Search for a target longitudinal speed of sound among crystals that contain sulfur

To identify which of 15 crystals that contain sulfur has a longitudinal speed of sound of 4.956 km/s within 0.100 km/s, we compute the longitudinal speed of sound of individual candidates sequentially with PBEsol in VASP 6.6.1. For every candidate, the mean atomic mass is available beforehand and is summarized in the table.

| candidate | mean atomic mass (u) |
|---|---|
| LaSc2S4I (P4/mmm) | 60.5 |
| Zn2BeS3 (R3m) | 39.3 |
| WS2 (Fd-3m) | 82.7 |
| TiSnS4 (Imma) | 49.1 |
| Cd4Te2SeS (Pm) | 102.0 |
| ZnWS4 (P2/c) | 62.9 |
| SiS2 (Cc) | 30.7 |
| Ga2CS (P3m1) | 45.9 |
| KGaS2 (I-42d) | 43.2 |
| TiSiS4 (I4_1/amd) | 34.0 |
| Zn4Se3S (P-4m2) | 66.3 |
| Y4As2S3 (P-6m2) | 66.8 |
| Hg4TeSe2S (P4/mmm) | 140.0 |
| PdAsS (P2_13) | 71.1 |
| BeS2 (Cccm) | 24.4 |

Within crystals that contain sulfur, a higher mean atomic mass has mostly been found together with a lower longitudinal speed of sound in previous results, and this observation informs which candidate is examined next.

The initial candidate, BeS2, returns a longitudinal speed of sound of 5.468 km/s.

This result is too high, so a crystal with a higher mean atomic mass is chosen next: Zn2BeS3, with a mean atomic mass of 39.3 u. It gives 6.049 km/s.

The result for Zn2BeS3 moved away from the target, contrary to the rule of thumb, indicating that the mean atomic mass is not the only factor. The search continues. With the result too high, Y4As2S3 is selected for its higher mean atomic mass (66.8 u). Its calculated value is 4.973 km/s.

Accordingly, this is the crystal in question, and the search ends here.